You wanted to know at which pressure Si3Ge5 (P3m1) has a density of 4.23 g/cm³, to within 0.01 g/cm³. I ran PBE in CP2K at several settings to find out. Runs are possible at 0, 0.5, 1, 1.5 and 2 GPa and at no setting in between.

The first run, at 0 GPa, gave 4.12 g/cm³. With the current value too low, and given that pressure raises the density, the sensible next step was 1 GPa. It produced 4.18 g/cm³. Drawing a straight line through the last two results puts the target near 1.83 GPa, so I went to the closest setting, 2 GPa, and got 4.23 g/cm³. This lands close enough to the target of 4.23 g/cm³, and the search ended after three runs.